### CdZnS2 (P3m1): search over biaxial strain in the (10-10) plane for a target minimum direct gap

The question was at which biaxial strain in the (10-10) plane the minimum direct gap of CdZnS2 (P3m1) came to 1.42 eV, within 0.01 eV. This was answered by RPBE calculations in GPAW. The calculations started from structures already relaxed with PBEsol. Settings available for the runs: 0, +1, +2 and +3 %. Nothing in between could be run.

A first calculation at 0 % gave 1.51 eV. The result of the first run, made at an end of the range of settings, was too high. That left only the settings on one side. +2 % was tried next and gave 1.33 eV.

Fitting a straight line to the last two runs gave about +1.0 %. The closest setting on hand, +1 %, was run next and gave 1.42 eV. The result lay within the tolerance, so the search stopped there.